Target: an effective hole mass of 0.968 mₑ, within 0.050 mₑ. Candidates: 10 crystals that contain zinc. Each is calculated in turn with PBEsol+U, using VASP. The geometries come from a prior relaxation with PBEsol.

The minimum direct gap of each candidate is known from earlier calculations and listed below.

```json
[
  {"candidate": "MgZn2CdS4 (P3m1)", "minimum direct gap (eV)": 1.764},
  {"candidate": "Zn2AlGa3O8 (R-3m)", "minimum direct gap (eV)": 3.080},
  {"candidate": "Zn2Sn2AsP3 (C2)", "minimum direct gap (eV)": 0.743},
  {"candidate": "Zn5Te4Se (I-4)", "minimum direct gap (eV)": 1.403},
  {"candidate": "MgZnHgTe3 (Imm2)", "minimum direct gap (eV)": 0.735},
  {"candidate": "TiZnO3 (Imma)", "minimum direct gap (eV)": 2.532},
  {"candidate": "Zn2AlIn3O8 (R-3m)", "minimum direct gap (eV)": 1.718},
  {"candidate": "Mg3Zn2CdSe3S3 (P31m)", "minimum direct gap (eV)": 1.923},
  {"candidate": "Zn7Se2S5 (I-4m2)", "minimum direct gap (eV)": 2.150},
  {"candidate": "Zn5Te3Se2 (R3m)", "minimum direct gap (eV)": 0.849}
]
```

In earlier results for crystals that contain zinc, minimum direct gaps and effective hole masses mostly rise together. A larger minimum direct gap thus suggests a larger effective hole mass.

1. First candidate: TiZnO3, with 1.130 mₑ.
2. Too high, so next a crystal with a smaller minimum direct gap: Mg3Zn2CdSe3S3, at 1.923 eV. It gives 0.365 mₑ.
3. A linear estimate puts the target at a minimum direct gap of about 2.403 eV. Zn7Se2S5, at 2.150 eV, is the nearest remaining candidate and gives 0.425 mₑ.

All three runs are done, and none gives the wanted crystal. By the search rule and the results, its minimum direct gap should be between 2.150 eV and 2.532 eV, but no untried candidate falls there. The closest result was 1.130 mₑ, for TiZnO3.